This example shows how to search for the pressure that brings the band gap of Mg5ZnO6 (Cmmm) to 3.093 eV, within 0.020 eV. Each run is a PBEsol calculation in VASP. Runs are possible at 0, 4, 8 and 12 GPa, and at no other settings in between or beyond these.

Our first calculation is at 0 GPa. The result is 2.733 eV. Our first run sat at one end of the range of settings, and the value it gave was too low. The only way forward is towards the other end, so we try 8 GPa next and obtain 2.985 eV.

The last two runs define a straight line, which crosses the target near 11.4 GPa. The closest setting on offer is 12 GPa. It gives 3.099 eV. This is near enough to 3.093 eV, so we stop after three runs.